### Finding the biaxial strain in the (001) plane at which Al2CdSe4 (I-4) reaches a target density

For Al2CdSe4 (I-4), we look for the biaxial strain in the (001) plane that brings the density to 4.501 g/cm³, within 0.004 g/cm³. The runs are done with PBEsol in GPAW. Runs can only be done at 0, +0.8, +1.6 and +2.4 %. Nothing in between is available.

The first run, at 0 %, gives 4.532 g/cm³. So far the result is too high. It is known that stretching a crystal usually lowers its density. This points to +1.6 % as the next setting, and it gives 4.476 g/cm³. A straight line through the last two runs reaches the target at about +0.89 %. The nearest available setting is +0.8 %, which gives 4.503 g/cm³. This lies within the tolerance, and the search ends.